Screening films that contain hydrogen for a crystal with a given ionisation energy

We search 8 films that contain hydrogen for an ionisation energy of 3.30 eV, within 0.10 eV, running PBEsol in VASP for one candidate at a time. The table below lists the band gap for each candidate, taken from earlier calculations.

| candidate | crystal structure | film | band gap (eV) |
|---|---|---|---|
| Sr2PH(11-20) | P3m1 | 8.8 Å | 1.341 |
| Mg2OsH6(111) | Fm-3m | 15.3 Å | 3.214 |
| Li4HN(001) | – | 10 Å, Li at the surface | 1.021 |
| Mg3H2Cl4(100) | – | 7 Å, Cl at the surface | 4.399 |
| NaHO(010) | P2_1/m | 6.7 Å | 2.682 |
| K4NiPtH4(110) | P4/mmm | 8.5 Å | 0.208 |
| LiH(110) | rock salt | 18.3 Å | 2.685 |
| Rb2CaH4(001) | I4/mmm | 21.9 Å | 2.984 |

Among films that contain hydrogen, a larger band gap has mostly gone with a higher ionisation energy in earlier results, and this guides which candidate we try.

The first candidate is Mg2OsH6(111), with an ionisation energy of 5.20 eV. The value is above the target. A smaller band gap is therefore sought, and Sr2PH(11-20) (1.341 eV) is calculated next, giving 3.29 eV. At 3.29 eV, the result for Sr2PH(11-20) meets the target of 3.30 eV. In total we needed two runs.